The Fermi velocity of 9 crystals of space group Pmm2 that contain aluminium is to be calculated with r2SCAN in the unnamed plane-wave code, one candidate at a time, until one meets 4.7 ×10⁵ m/s within 0.2 ×10⁵ m/s.

The candidates and their mean nearest-neighbour distances, known from earlier calculations, are listed below.

```
candidate  mean nearest-neighbour distance (Å)
AlGaSbN                                  2.134
AlBPN                                    1.787
AlGaBiN                                  2.162
AlCuRu2                                  2.592
AlInAsN                                  2.144
AlCuRh2                                  2.574
TiAl3                                    2.777
AlPt2Mo                                  2.690
AlAsPN                                   2.083
```

The choice of candidates was guided by earlier results for crystals of space group Pmm2 that contain aluminium, in which a larger mean nearest-neighbour distance mostly came with a lower Fermi velocity.

For the first candidate, AlAsPN, the calculation gives 6.3 ×10⁵ m/s. Since the result lies above the target, we turn to a crystal with a larger mean nearest-neighbour distance, namely AlGaBiN (2.162 Å), which yields 7.8 ×10⁵ m/s. With AlGaBiN, the result moves away from the target despite the rule of thumb, so the mean nearest-neighbour distance is not the only factor. The search goes on. With the result too high, the search moves to AlPt2Mo, whose mean nearest-neighbour distance of 2.690 Å is larger, and obtains 3.7 ×10⁵ m/s. A linear estimate from the last two results places the target near a mean nearest-neighbour distance of 2.561 Å, so we take AlCuRh2, the closest remaining candidate at 2.574 Å, which yields 4.8 ×10⁵ m/s. This crystal therefore meets the target of 4.7 ×10⁵ m/s, which completes the search after four runs.